We look for the share of Ge replaced by C that gives GeSn (zinc blende) a mean nearest-neighbour distance of 2.44 Å, to within 0.02 Å, using PBE in GPAW. The setup allows runs at 0, 25, 50, 75 and 100 % and at no other settings.

Starting point 100 %. Result: 2.20 Å.

Since the first run already uses an extreme setting and its value is too low, the search can only move one way. 50 % is next and gives 2.38 Å.

We fit a straight line to the last two runs, which hits the target near 33 %. The run at 25 %, closest to that, gives 2.45 Å.

The value is close enough to 2.44 Å, so the search closes after three runs.